# Finding the share of Te replaced by Se that gives GeSnSb4Te8 (single layer) a chosen formation energy

The question is which share of Te replaced by Se brings the formation energy of GeSnSb4Te8 (single layer) to -0.2339 eV/atom, within 0.0100 eV/atom. Runs with PET-OMAD-S in UPET are used to find it. The available runs cover the settings 0, 25, 50, 75 and 100 %. No other setting can be run.

At 50 %, the result is -0.1790 eV/atom. The result lies above the target. To find the direction, a second run follows at 0 %, giving -0.1229 eV/atom. A straight line through the last two runs reaches the target at about 99 %. The nearest available setting is 100 %, which gives -0.2649 eV/atom. Drawing a straight line through the last two points places the target near 78 %. At 75 %, the nearest setting, the result is -0.2050 eV/atom. Between the neighbouring settings 75 % and 100 %, the result passes the target of -0.2339 eV/atom. Neither of the two results is close enough to count. The closest is the one for 75 %, at -0.2050 eV/atom. The target would be reached at about 87 % if the result varied linearly between them.